### The biaxial strain in the (001) plane at which TaNbV2O10 (Amm2) has the wanted minimum direct gap

Goal: find the biaxial strain in the (001) plane at which TaNbV2O10 (Amm2) has a minimum direct gap of 1.657 eV (±0.008 eV). All runs used PW91 in SIESTA. Runs are only available at 0, +1, +2 and +3 %.

A first run at 0 % gives 1.582 eV. The value from the first run, at the edge of the available settings, is too low. That leaves one direction only, and +2 % gives 1.700 eV. The last two runs, joined by a straight line, put the target near +1.3 %. The closest available, +1 %, gives 1.656 eV. This is within the tolerance, and the search is done.